Searching among crystals of three elements for a prescribed formation energy

Which of 10 crystals of three elements has a formation energy of -2.27 eV/atom, within 0.09 eV/atom? Calculations with PBE in CP2K answer this, one candidate at a time.

Earlier calculations provide the volume per atom for every candidate, as collected below.

```
candidate,structure,volume per atom (Å³)
In2Ni3Pd,I4mm,15.89
ScMn4Al8,I4/mmm,14.17
Li2PdH4,I4/mmm,9.66
WSi3O8,Cmmm,8.94
Ga2PCl,R-3m,20.81
NbAlFe2,Heusler,12.99
Al3InO6,Cm,11.06
Ga8As7P,Cm,23.58
ScAl3O6,R3,9.48
SiGe3Pb2,Cm,29.20
```

Earlier results for crystals of three elements show that those with a larger volume per atom mostly have a higher formation energy as well, and this guides the choice among the candidates.

The search starts with ScMn4Al8, and the result is -0.32 eV/atom.

Being too high, this points towards a smaller volume per atom. The candidate WSi3O8, with a volume per atom of 8.94 Å³, gives -2.21 eV/atom.

This is the crystal that was sought, and the search ends here.